NiSi2 (fluorite): adjusting biaxial strain in the (001) plane to reach a chosen in-plane stress

At which biaxial strain in the (001) plane does NiSi2 (fluorite) have an in-plane stress of 0.981 GPa, within 0.090 GPa? We answer this question with SevenNet-l3i5 calculations in SevenNet. The calculations are possible at -1.5, -0.75, +0.75 and +1.5 % and at no other setting.

The search starts at +0.75 %, where the result is 0.481 GPa. So far the result is too low. We know that more stretching needs more tensile stress. This points to +1.5 %, which yields 1.021 GPa.

The search stops here, with two runs in total, because this value matches 0.981 GPa closely enough. Interpolation between the runs places the exact value of 0.981 GPa at about +1.444 %.